Candidates are 12 crystals of space group Pmm2. Want bulk modulus at 39.48 GPa, within 2.00 GPa. PBEsol in VASP 6.6.1, one at a time.

Each candidate already has a calculated volume per atom. The values are below.

\begin{tabular}{lr}
\hline
candidate & volume per atom (Å³) \\
\hline
GaIn3Sb4 & 33.069 \\
Mg3CdTe3Se & 31.809 \\
Hg4TeSeS2 & 28.515 \\
Al3GaSbAs3 & 24.390 \\
GaIn3As4 & 26.786 \\
Hf3Zn & 19.636 \\
YAgSO & 17.868 \\
Cu3Ir & 12.240 \\
ZnHgTeSe & 28.288 \\
AlInSbN & 20.427 \\
GaIn3P4 & 23.972 \\
GaBSbAs & 20.293 \\
\hline
\end{tabular}

For crystals of space group Pmm2, a larger volume per atom mostly goes with a lower bulk modulus. That is from earlier results. We use it to pick the next candidate.

1. First candidate: GaIn3As4. Bulk modulus: 58.24 GPa.
2. Over target, so larger volume per atom next. Candidate Hg4TeSeS2, volume per atom 28.515 Å³. Result: 52.13 GPa.
3. Linear estimate for volume per atom: 32.095 Å³. Mg3CdTe3Se is closest among those left, with 31.809 Å³. Value 39.91 GPa.

This is the crystal we were looking for. The search ends.